## Finding a crystal with a given maximum gap near the Fermi level among vanadium-doped crystals

The task is to find, among 9 vanadium-doped crystals, a crystal whose maximum gap near the Fermi level is 0.988 eV within 0.020 eV. We use r2SCAN+D3(BJ) in the unnamed code and calculate one candidate after the other.

The following table shows the distance to the site's neighbours for all candidates, known from earlier calculations.

| candidate | crystal structure | defect | mean distance to neighbours (Å) |
|---|---|---|---|
| WMo3Se3S5 | Pm | V-doped, cell of 24 atoms | 2.379 |
| W4Te3S5 | Cm | V-doped, cell of 24 atoms | 2.425 |
| AlP | zinc blende | V-doped, cell of 54 atoms | 2.377 |
| W3MoS8 | P-6m2 | V-doped, cell of 48 atoms | 2.344 |
| WMoSeS3 | P3m1 | V-doped, cell of 24 atoms | 2.362 |
| SiSe2 | Ibam | V-doped, cell of 36 atoms | 2.339 |
| AsPO4 | Pnma | V-doped, cell of 48 atoms | 1.708 |
| CdTe | P3_121 | V-doped, cell of 24 atoms | 2.879 |
| MoS2 | R3m | V-doped, cell of 36 atoms | 2.346 |

Earlier results tell us something useful here: among vanadium-doped crystals, the maximum gap near the Fermi level is mostly smaller when the distance to the site's neighbours is larger. The choice of candidates follows this trend.

We start with V-doped WMoSeS3. Its maximum gap near the Fermi level is 0.709 eV. That is too low, so the next candidate should have a smaller distance to the site's neighbours: V-doped SiSe2, with 2.339 Å. It gives 0.990 eV. That is close enough to the target of 0.988 eV, so the search ends with this crystal after two runs.